**A wanted volume per atom for LaNbS4 (Cm): finding the right pressure**

Here it is shown how the pressure can be found at which the volume per atom of LaNbS4 (Cm) equals 22.2 Å³ to within 0.1 Å³. Each run is a calculation with PBE+D3(BJ) in GPAW. It should be kept in mind that runs are possible at 0, 0.5, 1, 1.5 and 2 GPa and at no other settings.

To begin with, a calculation is made at 0 GPa. It gives 22.5 Å³. The result obtained so far is too high. This can be corrected by using the fact that pressure lowers the volume per atom. On that basis 1 GPa is chosen, giving 21.9 Å³. A linear estimate from the last two runs puts the target at about 0.50 GPa. Since the nearest setting that can be used is 0.5 GPa, the next run is made there. It gives 22.2 Å³. The result is close enough to the target, 22.2 Å³, and no further runs are needed. In total, three runs were made.

A complete list of the runs, in the order in which they were made, is given below.

```
pressure (GPa)	volume per atom (Å³)
0	22.5
1	21.9
0.5	22.2
```